The task here is to find the strain along [100] under uniaxial stress at which the transverse strain of Si2SnO6 (C2) comes to −0.8 %, within 0.1 %. We answer it by calculation with PBEsol in VASP 6.6.1. We are restricted to the settings -3, -1.5, +1.5 and +3 %, since these are the only ones for which calculations can be run.

A first calculation at −1.5 % yields 0.4 %. The value so far is too high. Since a crystal that is stretched in one direction usually shrinks across it, the next setting lies on the side that corrects this, and it is +3 %. It gives −0.8 %. That is within the tolerance, and the search stops here.